**Matching a desired minimum direct gap across crystals that contain indium**

The aim was to identify, among 10 crystals that contain indium, a crystal whose minimum direct gap is 2.106 eV to within 0.100 eV, with each candidate calculated in turn by HSE06@PBE in GPAW 26.7.0. Structural relaxation preceded these calculations and was done with PBE.

The mean atomic mass of each candidate, which was already known, is listed in the following table.

\begin{tabular}{lr}
\hline
candidate & mean atomic mass (u) \\
\hline
Al2GaInN4 (I-4) & 37 \\
Al8GaInSb10 (Cm) & 81 \\
LiInO2 (Cmmm) & 38 \\
AlInP2 (R3m) & 51 \\
In2O3 (P6/mmm) & 56 \\
NbInPb2O6 (Amm2) & 72 \\
Al3InN4 (P3m1) & 31 \\
Al5InN6 (P31m) & 28 \\
AlIn3AsP3 (R3m) & 67 \\
GaIn3S6 (R3) & 61 \\
\hline
\end{tabular}

For crystals that contain indium, earlier results indicate that the minimum direct gap is mostly smaller where the mean atomic mass is higher. We use this to guide the choice. We began with AlIn3AsP3, whose minimum direct gap comes out as 1.408 eV. The value lies below the target, and the next candidate, In2O3, has a lower mean atomic mass of 56 u. It yields 2.127 eV. With this result, the search has found the crystal it was looking for, after two runs.